Take 16 crystals that contain gallium. We're looking for a band gap of 0.428 eV, to within 0.100 eV. We compute one candidate at a time, with LDA in GPAW. One thing to know: the crystal structures came from an earlier relaxation with PBEsol.

What we know going in is the mean atomic mass of every candidate:

| candidate | mean atomic mass (u) |
|---|---|
| Ga6Se7 (P2_1/m) | 74.7 |
| CeGa2Ag2 (I4/mmm) | 99.1 |
| Ga2TeS2 (I4_1md) | 66.2 |
| AlGaPN (P3m1) | 35.4 |
| GaInTe2 (I4cm) | 109.9 |
| Al2Ga5InN8 (I-4m2) | 39.3 |
| Al2GaP3 (I-4m2) | 36.1 |
| YAl2GaO6 (Cm) | 30.9 |
| GaAlN2 (Pna2_1) | 31.2 |
| Ga3PN2 (I-4m2) | 44.7 |
| AlGa2N3 (Cmc2_1) | 34.7 |
| Ti3Ga (P6_3/mmc) | 53.3 |
| Ga3InB2N6 (P3m1) | 35.8 |
| Sc3AlGaInN6 (Cm) | 35.9 |
| Ga4InN5 (I-4) | 46.4 |
| GaIn2P3 (P3m1) | 65.4 |

We look at earlier results for crystals that contain gallium. Those with a higher mean atomic mass mostly show a smaller band gap. So we choose with that in mind.

The first run is YAl2GaO6, and it gives 3.166 eV. The value is too high, so we move to a higher mean atomic mass. We take CeGa2Ag2 (99.1 u) and get 0.000 eV. That's below the target. We go for a lower mean atomic mass: Ga6Se7, with 74.7 u. Result: 0.000 eV. Too low. So next we want a lower mean atomic mass. That's GaIn2P3, at 65.4 u. It gives 0.446 eV. So this is the crystal we were looking for.